Among 10 films with (110) faces, a crystal is sought whose electron affinity equals 4.39 eV to within 0.10 eV. Candidates are calculated one after the other with r2SCAN in VASP 6.6.1. Prior to these calculations, all structures were relaxed with PBEsol.

The following table lists the band gap of the candidates, taken from earlier calculations.

| candidate | crystal structure | film | band gap (eV) |
|---|---|---|---|
| GaP(110) | zinc blende | 5.8 Å | 0.6 |
| SnC(110) | zinc blende | 5.3 Å, H-capped | 2.6 |
| TiSnS4(110) | – | 8 Å, S at the surface | 0.9 |
| In2SbP(110) | – | 8 Å, Sb at the surface | 0.7 |
| SiGe(110) | zinc blende | 3.9 Å, H-capped | 2.4 |
| CdO(110) | – | 9 Å, Cd at the surface | 0.8 |
| AlAs(110) | zinc blende | 18.1 Å | 1.2 |
| YbH2(110) | Pnma | 5.9 Å | 3.2 |
| HfSnS4(110) | Imma | 10.2 Å | 1.4 |
| ZrSiO4(110) | F-43m | 8.8 Å | 1.5 |

Within films with (110) faces, earlier results show a smaller electron affinity mostly accompanying a larger band gap, which guides the selection.

1. The search begins with CdO(110), which gives 5.13 eV.
2. As the value exceeds the target, the next candidate is chosen with a larger band gap. This is AlAs(110) (1.2 eV), which yields 4.38 eV.

Having reached the target after two runs, the search ends with this crystal.